The target is a mean nearest-neighbour distance of 2.2937 Å for Nb4PC2S (P-6m2), within 0.0020 Å, and the setting to be found is the biaxial strain in the (0001) plane. All runs use PBE in VASP. Only the settings -2.4, -1.2, 0, +1.2 and +2.4 % can be used for the calculations.

The search begins at -1.2 %. The result is 2.3019 Å.

With the result too high, the choice of the next setting follows from the fact that stretching a crystal usually moves its atoms apart. Running -2.4 % gives 2.2942 Å.

That result is close enough to 2.2937 Å, and the search stops.